Search for MnCdS2 (C2/m): at what biaxial strain in the (001) plane is the density equal to 4.852 g/cm³, within 0.010 g/cm³? Each run is a PET-OMat-S calculation in UPET 0.3.1. Runs are available only at 0, +1, +2 and +3 %.

The first run is at 0 %. It gives 4.982 g/cm³.
So far the value is too high. The search moves to +1 % because stretching a crystal usually lowers its density. Result: 4.917 g/cm³.
A straight line through the two latest runs meets the target at about +2.0 %. At +2 %, the nearest setting, the run gives 4.851 g/cm³.
That is close enough to 4.852 g/cm³. Search done after three runs.